**Finding the biaxial strain in its plane that gives Hf3Se2S4 (single layer) the required minimum direct gap**

The question is at which biaxial strain in its plane the minimum direct gap of Hf3Se2S4 (single layer) reaches 0.983 eV, within 0.020 eV. We answer it with PBEsol calculations in VASP 6.6.1. Keep in mind that the geometries come from an earlier relaxation with r2SCAN. Only the settings -1.5, -0.75, 0, +0.75 and +1.5 % can be used here, so any value in between has to be judged from these runs.

Starting at 0 %, we obtain 1.058 eV. That is too high, and a single run does not tell us which way to move. A second run at +1.5 % gives 1.224 eV.

Fitting a straight line to the last two runs gives about -0.68 %. The nearest available setting, -0.75 %, yields 0.973 eV. This is acceptably close to the target of 0.983 eV, so the search is complete.